Runs with PBE in GPAW 26.7.0 determine at which share of Si replaced by Ge the density of SiO2 (P6_322) comes to 2.955 g/cm³, within 0.060 g/cm³. Calculations are available only at 0, 25, 50, 75 and 100 %.

The first run, at 0 %, gives 2.042 g/cm³. With the value of the first run too low at the extreme setting, the search can proceed in one direction only. It continues with 25 %, giving 2.359 g/cm³. A linear estimate from the last two runs gives about 72 %. The closest setting available is 75 %, which yields 2.921 g/cm³. The result is within tolerance, which ends the search after three runs.